Finding the biaxial strain in the (010) plane that gave ZrTiO4 (Cm) a set strain normal to the plane

The question was at which biaxial strain in the (010) plane the strain normal to the plane of ZrTiO4 (Cm) came to 1.8 %, within 0.2 %. This was answered by PET-MAD-S 1.6 calculations in UPET 0.3.1. Only the settings -2.4, -1.2, +1.2 and +2.4 % were available for runs.

A first calculation at +1.2 % gave -0.9 %. So far the result was too low. It is known that a crystal that is stretched in a plane usually gets thinner across it. On that basis -1.2 % was chosen next. It gave 1.0 %. A straight line through the last two runs reached the target at about -2.2 %. The nearest available setting was -2.4 %, which gave 1.9 %. With 1.9 % at -2.4 %, the target was met. Search complete after three runs.